# Search over share of Na replaced by Li for a given band gap of NaBr (rock salt)

The question is at which share of Na replaced by Li the band gap of NaBr (rock salt) comes to 4.896 eV, within 0.040 eV. The runs use PBE+D3(BJ) in SIESTA. Calculations can be done at 0, 25, 50, 75 and 100 % and at no other setting.

The first run, at 0 %, gives 4.345 eV. The first run used a setting at one end of the range. Its value was too low. Only settings on one side remain. The next run uses 50 %. It gives 4.644 eV. Drawing a straight line through the last two results points to about 92 %. The next run is at 100 %, the nearest possible. It gives 5.241 eV. A straight line through the last two runs reaches the target at about 71 %. The nearest available setting is 75 %. It gives 4.886 eV. This matches 4.896 eV within the tolerance. The search stops after four runs.